We want the biaxial strain in the (001) plane at which Al7Co4Ir (Pmmm) has a volume per atom of 14.70 Å³, give or take 0.02 Å³. To find it we run PBE calculations with VASP. Keep in mind, though, that runs are possible at -1, -0.5, 0, +0.5 and +1 % and nowhere in between.

We start at +0.5 %, which gives 15.06 Å³. What we have so far is too high. Physics helps here: stretching a crystal usually gives it more volume. Following that, the next setting is -0.5 %, and it gives 14.82 Å³.

A straight line through the last two runs reaches the target at about -1.00 %. The nearest setting we can use is -1 %, and it gives 14.70 Å³. That is close enough, and with three runs made the search is finished.

To keep track of everything, the table below collects every run described above, in the order it was made.

| strain (%) | volume per atom (Å³) |
|---|---|
| 0.5 | 15.06 |
| -0.5 | 14.82 |
| -1 | 14.70 |